Sought is the biaxial strain in the (001) plane at which LaYSc2O6 (Cm) has a minimum direct gap of 3.612 eV, within 0.010 eV. Calculations with PBE in Quantum ESPRESSO are used. Structures relaxed beforehand with LDA were used. Results can be obtained at -1, 0, +1 and +2 % and at no intermediate or additional settings.

The calculation at 0 % yields 3.515 eV. This is too low, and the direction is not yet known, so a second run is made at +2 %. It gives 3.691 eV.

Linear estimation from the last two runs gives about +1.1 %. The run is made at +1 %, the closest available, with the result 3.605 eV. The target of 3.612 eV is thus met within the tolerance, and the search is concluded after three runs.